Here we search for a Young's modulus of 123.9 GPa, within 7.0 GPa, among 14 crystals that contain germanium. Candidates are calculated one at a time with SevenNet-l3i5 in SevenNet. Earlier calculations give the volume per atom of each candidate, listed in the table below.

| candidate | volume per atom (Å³) |
|---|---|
| Sc3ZrHf4Si4Ge4 (Cm) | 18.268 |
| Sc2GeTe2Se2 (R-3m) | 29.786 |
| Ni3IrSi3Ge (Pm) | 13.171 |
| GdFeCoGe2 (I-4m2) | 16.219 |
| Zr6NiGe2 (P-62m) | 19.931 |
| Zr3Mn3Ir3Si2Ge (Imm2) | 14.704 |
| Ta2NbCo3SiGe2 (Amm2) | 14.009 |
| FeSiGe (I4/mmm) | 13.340 |
| Zr3GeO8 (P2/m) | 12.433 |
| La2MnCoGe2 (P-4m2) | 21.200 |
| GeSnO4 (Cmmm) | 11.153 |
| HfGe2SnO8 (I-4) | 10.692 |
| Si3Ge3Sn2 (P2_1) | 25.169 |
| Sc4AlGeC2 (P-6m2) | 17.243 |

Earlier results for crystals that contain germanium show that those with a larger volume per atom mostly have a lower Young's modulus. We use this to guide the choice.

Starting with Si3Ge3Sn2, we get a Young's modulus of 68.7 GPa.

The result is below the target. We therefore pick a crystal with a smaller volume per atom, La2MnCoGe2 (21.200 Å³), and get 49.1 GPa.

La2MnCoGe2 does not follow the rule of thumb and moves us away from the target. The volume per atom is only a rough guide, so we carry on. Since we are below the target, we move to a smaller volume per atom and try Ta2NbCo3SiGe2, with a volume per atom of 14.009 Å³. This gives 184.3 GPa.

Fitting a straight line through the last two results, the target lies near a volume per atom of 17.222 Å³. So we try Sc4AlGeC2, with a volume per atom of 17.243 Å³, and obtain 144.0 GPa.

The last two results, joined by a straight line, point to a volume per atom of about 18.856 Å³. Among those left, Sc3ZrHf4Si4Ge4 is closest at 18.268 Å³. It gives 130.8 GPa.

This lies within the tolerance of the target, so we have found our crystal.